Which of 11 crystals that contain selenium has a bulk modulus of 64.5 GPa, within 1.0 GPa? We compute the bulk modulus one candidate at a time with PET-OMat-S in UPET 0.3.1.

The volume per atom of each candidate is known from earlier calculations and listed below.

```
candidate       structure  volume per atom (Å³)
ZnCd7Se8             P3m1                 29.12
Mg4TeSe3            P-43m                 28.73
BaTiH2Se2            Pmm2                 17.35
Ba2TaAlSe6         P4/mmm                 26.89
Ca2GaAgSe4          I-42m                 30.71
Cd2TeSe             P-4m2                 33.05
Cd12Te2Se9S            Cm                 30.57
Cd2CuAg3Sn2Se8         C2                 27.95
CdPbSe2            P6_3mc                 31.60
Rb4MoSe2S2           Cmm2                 36.43
Cd5HgSe4S2           P3m1                 28.78
```

Following earlier results for crystals that contain selenium, in which a larger volume per atom mostly came with a lower bulk modulus, the choice is made accordingly.

1. For Ca2GaAgSe4, the first candidate, the result is 38.3 GPa.
2. Since the value is too low, we pick BaTiH2Se2 with its smaller volume per atom (17.35 Å³) and obtain 64.7 GPa.

The result is within tolerance, so this is the crystal sought, and the search ends after two runs.